Calculations with PBE in the unnamed plane-wave code serve to find the pressure that brings the volume per atom of Hf3N4 (I-43d) to 10.45 Å³, to within 0.03 Å³. Calculations are available only at -2, -1, 0, 0.3, 0.7, 1.5, 3, 5, 7.5 and 10 GPa, so the answer must be chosen from these settings.

The first run, at -1 GPa, gives 10.96 Å³. It is known that pressure lowers the volume per atom. The present value is too high, so the search moves to 3 GPa and obtains 10.76 Å³. A straight line through the last two runs reaches the target near 9.20 GPa. The nearest available setting, 10 GPa, gives 10.47 Å³. With this result inside the tolerance, the search stops.